To find which of 9 crystals of space group P-42m reaches a longitudinal speed of sound of 5.790 km/s to within 0.090 km/s, candidates were calculated in turn using MACE-MPA-0 as implemented in MACE 0.3.16.

The mean atomic mass of each candidate is already known and is listed in the following table.

| candidate | mean atomic mass (u) |
|---|---|
| CaCdHg6S8 | 100.8 |
| Zn2CdHgS4 | 71.5 |
| AlGaB2N4 | 21.8 |
| Zn4TeSeS2 | 66.5 |
| AlGaIn2N4 | 47.8 |
| CaBe6CdS8 | 28.9 |
| ZrHf2NbO8 | 55.8 |
| AlGaIn2P4 | 56.3 |
| AlGaIn2Sb4 | 101.7 |

In earlier results for crystals of space group P-42m, the longitudinal speed of sound mostly falls as the mean atomic mass rises, and this relation guided which candidate came next.

The first candidate is AlGaIn2N4, whose longitudinal speed of sound comes out as 6.021 km/s.

Since the value exceeds the target, the next candidate is ZrHf2NbO8, whose mean atomic mass is higher at 55.8 u. Its result is 5.771 km/s.

This crystal is therefore the one that was sought, and the search ended there.